## Tuning the density of Ba3SrTa2O9 (P-3m1) by varying the biaxial strain in the (11-20) plane

The aim of this part was to find the biaxial strain in the (11-20) plane at which the density of Ba3SrTa2O9 (P-3m1) reached 7.09 g/cm³, within 0.01 g/cm³. To answer this, calculations were run with PBEsol in the unnamed plane-wave code. We were able to run the calculations at -1.6, -0.8, 0, +0.8 and +1.6 % and at no other settings.

The search began at -0.8 %, with a result of 7.32 g/cm³. At this point the value was too high. From physics, stretching a crystal usually lowers its density. Following this, +0.8 % was run next and gave 7.17 g/cm³. From a straight line through the two most recent runs, the target lay at about +1.65 %. The next run was made at +1.6 %, the nearest available setting, and gave 7.09 g/cm³. This was within the tolerance of the target, so the search ended.